The question is which of 14 crystals of three elements has a longitudinal speed of sound of 4.21 km/s, within 0.10 km/s. We calculate the longitudinal speed of sound one candidate at a time with PET-MAD-S 1.6 in UPET 0.3.1. Earlier calculations give the following volume per atom for each candidate.

| candidate | structure | volume per atom (Å³) |
|---|---|---|
| B6P5N | P31m | 10.625 |
| GaBiN2 | P4/mmm | 13.584 |
| NaAlTe2 | I-42d | 33.769 |
| In5Sb3As2 | R3m | 32.252 |
| Nb3Ga3N8 | Pm | 13.886 |
| Cu3Au5Sn8 | P2/m | 21.306 |
| In2AsN | P-4m2 | 21.294 |
| Rb4SnS4 | P-43m | 34.058 |
| Li4Br3Cl | Pm-3m | 19.536 |
| Zn3CdF8 | C2/m | 12.343 |
| TaNbRe2 | P2/m | 16.118 |
| TiTaMo2 | P2/m | 16.373 |
| Ta2SiC | Pmm2 | 14.248 |
| BaAlSi | P-6m2 | 27.684 |

Earlier work on crystals of three elements gives a useful rule of thumb: larger volume per atom, mostly lower longitudinal speed of sound. That is what steers the next pick.

First up is Zn3CdF8, with a longitudinal speed of sound of 5.15 km/s. Since the value is too high, we try TiTaMo2, which has a larger volume per atom of 16.373 Å³. Result: 4.67 km/s. Linear estimate from the last two results: a volume per atom of about 20.235 Å³. Among the candidates left, Li4Br3Cl is closest (19.536 Å³) and gives 4.14 km/s. This crystal fits the requirement, which wraps up the search after three runs.